### Dependence of the Debye temperature of Al3In2P5 (Imm2) on share of P replaced by As

This experiment determines, with MACE-MPA-0 in MACE, the share of P replaced by As at which Al3In2P5 (Imm2) has a Debye temperature within 3 K of 324 K. The protocol allows calculations at 40, 60, 80 and 100 % and at no intermediate or further settings.

The first run is made at 100 % and gives 282 K. Since the result at the extreme setting was already too low, the search continues on the one remaining side with 80 %, which gives 301 K.

Drawing a straight line through the two latest results puts the target near 56 %, so the next run is at 60 %. It gives 326 K. With this result inside the tolerance, the search is concluded.